Using VASP and PBE, we sought the pressure at which the lattice parameter a of Lu (hcp) comes to 3.464 Å, with a tolerance of 0.008 Å. The calculations are limited to 0, 2, 4 and 8 GPa.

A first calculation at 0 GPa yields 3.513 Å. 2 GPa is run next, because the value is too high and pressure usually shortens the lattice parameters. It gives 3.467 Å. The target, 3.464 Å, is met within tolerance, and the search ends.